**Crystals that contain selenium: screening by band gap**

12 crystals that contain selenium. Looking for a band gap of 1.41 eV (within 0.06 eV). One calculation per candidate, LDA in CP2K 2026.2. Before these runs, all structures were relaxed with r2SCAN. Mean atomic mass for all candidates, known beforehand:

```
candidate    structure  mean atomic mass (u)
Ag2Sb2TeSe3     I4/mmm                 103.0
MgHg7Se2S6        P3m1                 111.2
ZnCdSe2          P-4m2                  83.9
MgZn8CdSe10       P3m1                  72.5
Cu2AgSbSe4       I-42m                  84.1
MnSeO3            Pnma                  36.4
Zn5SeS4           Imm2                  53.4
Zn4TeSe2S         Amm2                  72.4
Y2CdSe4         spinel                  86.6
MgCdSe2           R-3m                  73.7
Zn5Se2S3         I-4m2                  58.1
Zn6Te5Se          Cmmm                  92.4
```

Among crystals that contain selenium, earlier results link a higher mean atomic mass to a smaller band gap in most cases. The choice follows this.

Started with ZnCdSe2. Got 0.52 eV.

This is below the target, so a crystal with a lower mean atomic mass is next: Zn5SeS4, with 53.4 u. It gives 1.56 eV.

From the last two results, a straight line points to a mean atomic mass of about 57.8 u. Ran Zn5Se2S3 (58.1 u): 1.42 eV.

That matches the target of 1.41 eV. This is the crystal we looked for.